At which biaxial strain in the (11-20) plane does the density of GaN (wurtzite) reach 5.97 g/cm³, within 0.03 g/cm³? We answer this with MACE-MPA-0+D3(BJ) calculations in MACE 0.3.16. Calculations are available only at -3, -1.5, 0, +1.5 and +3 %.

Starting at 0 % gives 6.09 g/cm³. The result so far is too high. Given that stretching a crystal usually lowers its density, +1.5 % is run next and yields 5.96 g/cm³.

This satisfies the tolerance, and the search is complete after two runs. By interpolation, the value 5.97 g/cm³ itself corresponds to about +1.38 %.